This search fixes the pressure for which Ge5C3 (P3m1) reaches a density of 5.7 g/cm³, give or take 0.1 g/cm³. Calculations: r2SCAN, VASP. The setup allows runs at 0, 4, 8 and 12 GPa and at no other settings.

Starting point 4 GPa. Result: 5.5 g/cm³. So far the value is too low, and pressure raises the density. This points to 8 GPa as the next setting. It gives 5.7 g/cm³. This meets the target of 5.7 g/cm³, so no further runs are needed.